## Target volume per atom of Cd3SeS2 (P3m1) and the biaxial strain in the (0001) plane that yields it

Using LAMMPS 22 Jul 2025 with Stillinger-Weber, we locate the biaxial strain in the (0001) plane at which Cd3SeS2 (P3m1) reaches a volume per atom of 26.047 Å³ to within 0.060 Å³. The available settings are limited to -1.5, -0.75, 0, +0.75 and +1.5 %.

Our starting point is 0 %, with a result of 25.759 Å³.

So far the result is too low. From physics, stretching a crystal usually gives it more volume. This points to +1.5 %, and the run gives 26.330 Å³.

The last two runs define a straight line that meets the target at about +0.76 %. We therefore calculate at +0.75 %, the nearest option, which gives 26.046 Å³.

We reach the target at +0.75 % with 26.046 Å³, using three runs altogether.